## MgZnAl4O8 (F-43m): reaching a target mean nearest-neighbour distance by varying the share of Al replaced by Sc

The question here is at which share of Al replaced by Sc the mean nearest-neighbour distance of MgZnAl4O8 (F-43m) reaches 1.93 Å, within 0.01 Å. Calculations with SevenNet-l3i5 in SevenNet answer it. One thing to be aware of is that the setting cannot be varied freely. Runs are possible at 0, 25, 50, 75 and 100 % and at no other values.

At 75 %, the starting point, the result is 2.01 Å. Too high so far. To see which way the value moves, a second run was made at 100 %, with the result 2.07 Å. A straight line through the last two runs reaches the target at about 42 %. The nearest setting available is 50 %, which gives 1.98 Å. From the last two runs, a linear estimate gives about 22 %. Taking the nearest available setting, 25 %, the result is 1.96 Å. That step went the right way but not far enough, so the next run is at 0 %, further on. It gives 1.94 Å. Since this is within the tolerance, the search is finished, with five runs in total.